At what biaxial strain in the (100) plane does the density of SiGeC14 (Imm2) reach 3.839 g/cm³, within 0.010 g/cm³? This is determined by calculations with PBE in VASP 6.6.1. Runs may be made at -0.75, 0, +0.75 and +1.5 %. No other settings are possible.

Starting at +1.5 %, the result is 3.817 g/cm³. It is known that stretching a crystal usually lowers its density. With the current value too low, this points to 0 % as the next setting, which gives 3.917 g/cm³.

The runs at 0 % and +1.5 % lie on either side of the target. The next run, at +0.75 %, gives 3.867 g/cm³. Neither +0.75 % nor +1.5 % gives a result within the tolerance, although the target of 3.839 g/cm³ lies between them and no setting exists between the two. Of these, +1.5 % is closer, with 3.817 g/cm³. By a straight line between the two results, the target would be reached at about +1.17 %.